A target lattice parameter a in crystals with the zinc-blende structure

So we have 12 crystals with the zinc-blende structure to pick from. Target lattice parameter a: 7.85 Å, tolerance 0.08 Å. Calculations are r2SCAN+rVV10 in VASP, one crystal at a time.

Here's the mean atomic mass of each candidate. That part is known already.

```
candidate	mean atomic mass (u)
BN	12.41
InN	64.41
BeSe	43.99
GaN	41.87
NaF	20.99
GeS	52.34
AlSb	74.37
PbS	119.63
TlI	165.64
TaN	97.48
ZnO	40.69
HgSe	139.78
```

Earlier results on crystals with the zinc-blende structure tell us something. Mean atomic masses and lattice parameters a mostly rise together there. A higher mean atomic mass points to a larger lattice parameter a. That guides the search.

1. For BeSe, the lattice parameter a is 5.16 Å. That's our starting point.
2. The value is too low, so we move to a higher mean atomic mass. We take TlI (165.64 u) and get 7.81 Å.

7.81 Å for TlI. That's close enough to 7.85 Å, and we stop after two runs.